Target: a density of 5.92 g/cm³ for ZrSO (P4/nmm), within 0.01 g/cm³. The setting to vary is the biaxial strain in the (110) plane. All runs use PBEsol in the unnamed plane-wave code. Settings are fixed in advance. They are -3.6, -2.4, -1.2 and 0 %, and runs are possible at these only.

The opening run uses 0 %. It yields 5.74 g/cm³.

So far the result is too low. Since stretching a crystal usually lowers its density, the search moves to -1.2 %. That run gives 5.83 g/cm³.

A straight line through the last two runs reaches the target at about -2.4 %. The nearest available setting is -2.4 %. It gives 5.92 g/cm³.

This lies within the tolerance. The search took three runs.